# A search of films with (100) faces that contain oxygen for a specified electron affinity

The task was to identify which of 9 films with (100) faces that contain oxygen has an electron affinity of 6.7 eV within 0.1 eV. The electron affinity was computed successively for individual candidates with PBEsol in Quantum ESPRESSO.

The following table gives the band gap of the candidates, taken from earlier calculations.

```
candidate     crystal structure    film  band gap (eV)
SiGeO4(100)                Cmmm   9.1 Å          2.576
Sc2O3(100)                 C2/m  17.2 Å          3.508
LiMnPO4(100)                I-4   9.7 Å          1.639
TaAlO4(100)                C2/m   5.8 Å          4.394
YOF(100)                 P4/nmm   5.7 Å          3.393
TaNO(100)                P2_1/c   9.8 Å          1.609
SnO2(100)                  I4/m   5.3 Å          0.254
AlGaO3(100)                C2/m   5.9 Å          3.209
TiO2(100)                  Pbcn   6.8 Å          2.564
```

For films with (100) faces that contain oxygen, earlier results indicate that the electron affinity is mostly smaller where the band gap is larger. The search made use of this relation.

We began with AlGaO3(100), for which the electron affinity is 4.0 eV. As the result falls short of the target, we turned to a crystal with a smaller band gap, namely TaNO(100) (1.609 eV), which yields 5.2 eV. Since the result is too low, SnO2(100), whose band gap is smaller at 0.254 eV, was calculated next, giving 6.7 eV. This agrees with the target of 6.7 eV within the tolerance, so this crystal is the one sought, identified after three runs.